For VN (NiAs type), we seek the biaxial strain in the (0001) plane that brings the maximum zone-centre phonon frequency without LO shift to 680 cm⁻¹, allowing a deviation of 2 cm⁻¹. The values come from UPET calculations with PET-OMat-S. Calculations are available at -3, -2, -1 and 0 % and at no other settings.

At -1 %, the starting point, the result is 654 cm⁻¹. Because one result cannot indicate the direction, and this one lies below the target, a second point at -2 % is calculated. It comes out at 667 cm⁻¹.

According to a straight line through the two most recent results, the target lies at about -3.0 %. Since the nearest setting available is -3 %, the next run is made there and gives 680 cm⁻¹. With 680 cm⁻¹ at -3 %, the target of 680 cm⁻¹ is reached within the tolerance. The search took three runs.

Each of the runs discussed so far appears in the table that follows, arranged in order of execution.

| strain (%) | max. phonon at Γ, no LO shift (cm⁻¹) |
|---|---|
| -1 | 654 |
| -2 | 667 |
| -3 | 680 |